**Search for the strain along [100] under uniaxial stress that gives SrIn2Ag (P4/mmm) a target mean nearest-neighbour distance**

The question is at which strain along [100] under uniaxial stress the mean nearest-neighbour distance of SrIn2Ag (P4/mmm) reaches 3.0745 Å, within 0.0009 Å. Calculations with PBEsol in the unnamed code answer it. No runs can be made at settings other than -1.5, 0, +1.5 and +3 %.

The first run is made at 0 %. It gives 3.0807 Å.

The last result was too high. It follows from physics that stretching a crystal usually moves its atoms apart. The search accordingly proceeds to −1.5 %. The run gives 3.0745 Å. This value is within the tolerance around the target of 3.0745 Å. The search is complete after two runs.